We look for the biaxial strain in the (0001) plane at which the density of Cd3HgSe2S2 (P3m1) equals 5.71 g/cm³, allowing a tolerance of 0.01 g/cm³. The answer comes from calculations with r2SCAN in VASP. The data set covers the settings -1, 0, +1 and +2 % and no others.

Run one is made at 0 %. It gives 5.77 g/cm³. The value so far is too high. Since stretching a crystal usually lowers its density, the next setting to try is +2 %, which gives 5.65 g/cm³. A linear estimate from the last two results puts the target near +1.0 %. We run the closest available setting, +1 %, and obtain 5.71 g/cm³. This is within the tolerance, so the search ends here.